## Finding the biaxial strain in its plane that gives NbTeSe (single layer) a chosen work function

For NbTeSe (single layer), we look for the biaxial strain in its plane at which the work function equals 5.153 eV within 0.008 eV. Each run uses PBEsol in VASP 6.6.1. The calculations cover only the settings -2, -1, 0, +1 and +2 %.

At 0 %, the starting point, the calculation yields 5.107 eV. The result lies below the target. Since a single run does not show the direction, we try +2 % next and obtain 5.205 eV. Drawing a straight line through the last two results, we expect the target at about +0.9 %. The nearest setting we can use is +1 %, which yields 5.156 eV. This lies within the tolerance, and the search ends after three runs.